The task is to find, among 10 crystals that contain lead, a crystal with a volume per atom of 29.611 Å³ within 0.400 Å³. We calculate one candidate after another with SevenNet-l3i5, using SevenNet.

The table below lists the known mean atomic mass of each candidate.

| candidate | mean atomic mass (u) |
|---|---|
| PbBiO3 (cubic perovskite) | 92.8 |
| SnPb4Se5 (I4/mmm) | 134.2 |
| SiSnPb2O8 (P2) | 57.4 |
| HfNb2Pb3O9 (P4/mmm) | 75.3 |
| ZrHf2Pb3O9 (P4/mmm) | 80.9 |
| HfSnPb4Sb2O13 (Cm) | 75.1 |
| BaPbO3 (cubic perovskite) | 78.5 |
| FePb2 (I4/mcm) | 156.7 |
| KScPb2O6 (Amm2) | 59.4 |
| SiSnPb2O8 (Immm) | 57.4 |

Earlier results show a trend for crystals that contain lead. When their mean atomic mass is higher, their volume per atom is mostly larger as well, so I let this guide the choice.

The first candidate is SiSnPb2O8 (P2), and its volume per atom is 12.206 Å³. The value falls short of the target. We therefore try SnPb4Se5, which has a higher mean atomic mass of 134.2 u, and obtain 29.673 Å³. This matches 29.611 Å³ within the tolerance, so the search ends here after two runs.